This page tracks a search for the biaxial strain in the (001) plane that brings the mean nearest-neighbour distance of Li2Ga2Se3S (Cm) to 2.3571 Å within 0.0003 Å, with each run done in UPET 0.3.1 at the PET-MAD-S 1.6 level. Runs are only possible at the following settings: -1, 0, +1 and +2 %.

The first run, at 0 %, gives 2.3531 Å. Our current value is too low. Physics points the way here: stretching a crystal usually moves its atoms apart. Following that, we moved to +2 % and obtained 2.3578 Å. The target now lies between the results at 0 % and +2 %, so the next run is at +1 %, between the two. It gives 2.3565 Å. No available setting gives a result within the tolerance. The target, 2.3571 Å, falls between what +1 % and +2 % produce, and these two are neighbours in the range. Of them, +1 % comes closest at 2.3565 Å. Interpolating linearly between the two results puts the target at roughly +1.5 %.